We are looking among 9 crystals with the cubic perovskite structure that contain oxygen for one with a lattice parameter a of 4.122 Å, to within 0.020 Å. Each candidate is calculated separately with PBEsol in GPAW.

The table below lists the mean atomic mass of each candidate, which is already known.

\begin{tabular}{lr}
\hline
candidate & mean atomic mass (u) \\
\hline
CaSnO3 & 41 \\
LaYO3 & 55 \\
LaInO3 & 60 \\
YBO3 & 30 \\
CaNbO3 & 36 \\
SiPbO3 & 57 \\
YTiO3 & 37 \\
LaCrO3 & 48 \\
SnPbO3 & 75 \\
\hline
\end{tabular}

Among crystals with the cubic perovskite structure that contain oxygen, a higher mean atomic mass mostly goes with a larger lattice parameter a, according to earlier results. This tells us where to look first.

1. We begin with LaCrO3 and obtain 3.851 Å.
2. Below target, so we go to LaInO3, whose mean atomic mass is higher at 60 u. Result: 4.120 Å.

The result lies within the tolerance, so this crystal is the one we wanted.